The aim is to find, among 13 crystals of space group P-42m, a crystal with a band gap of 1.512 eV within 0.060 eV. Candidates are calculated one after another with LDA in GPAW 26.7.0. All geometries had been relaxed with PBE prior to the calculations reported here.

The candidates and their known values of the mean atomic mass are given below.

```
candidate	mean atomic mass (u)
Si14GeSn	36.5
NaLi2TiCuSe4	51.6
In4Sb2AsP	101.1
Ga4Sb2AsP	78.5
In4SbAsP2	89.7
Al4Sb2AsP	57.2
YGa6InN8	45.9
ScGa6InN8	43.1
Cu2AuAsS4	65.9
MgZn5As4	65.1
NaLiTiCu2Se4	57.9
Ga2CoTe4	101.3
ZrHf3O8	62.9
```

For crystals of space group P-42m, earlier results suggest that the mean atomic mass and the band gap tend to move in opposite directions. Candidates with a higher mean atomic mass are therefore expected to have a smaller band gap.

We start with Ga4Sb2AsP, which gives 0.000 eV. The value falls short of the target, so the next choice is Al4Sb2AsP, whose mean atomic mass is lower at 57.2 u. Its result is 0.558 eV. Too low. A lower mean atomic mass should help, so ScGa6InN8 (43.1 u) comes next and yields 1.529 eV. This crystal is the one that was looked for, and the search ends here.